Which biaxial strain in the (100) plane brings the volume per atom of Ga2SbAs (P-4m2) to 26.3 Å³, give or take 0.1 Å³? The answer comes from r2SCAN calculations in the unnamed code. Results are available for 0, +0.75, +1.5 and +2.25 %, and nowhere in between.

A first calculation at 0 % yields 25.7 Å³. The value so far is too low. Since stretching a crystal usually gives it more volume, the next run uses +0.75 %, which gives 26.0 Å³. A straight line through the last two runs reaches the target at about +1.50 %. The nearest available setting is +1.5 %, which gives 26.3 Å³. That result is close enough to 26.3 Å³, and the search stops after three runs.